The question is at which pressure the lattice parameter a of Cu2O (Pn-3m) reaches 4.241 Å, within 0.004 Å. I answered it with PBE calculations in GPAW. For this I'm restricted to runs at 0, 2.5, 5 and 7.5 GPa.

My first run was at 0 GPa, which gives 4.322 Å. The result so far is too high, and pressure usually shortens the lattice parameters. That points to 2.5 GPa, and the run there gave 4.291 Å. Linearly, the last two runs point to about 6.5 GPa. I used 7.5 GPa, the nearest available setting, which comes out at 4.239 Å. Since this is within the tolerance, I ended the search here.

To sum up, here is each run in the sequence I carried them out:

```
pressure (GPa),a (Å)
0,4.322
2.5,4.291
7.5,4.239
```